The task is to find the pressure at which the mean nearest-neighbour distance of Ge7Sn (Cm) reaches 2.4757 Å, within 0.0010 Å. Each run is a PET-MAD-S 1.6 calculation in UPET 0.3.1. The set of permitted settings is limited to 0, 0.5, 1 and 2 GPa.

At 0 GPa, the first run yields 2.4822 Å.
It is known that pressure usually brings the atoms closer together. As the value so far is too high, 0.5 GPa is the appropriate next setting. It yields 2.4752 Å.
This is within the tolerance of the target, and the search ends after two runs.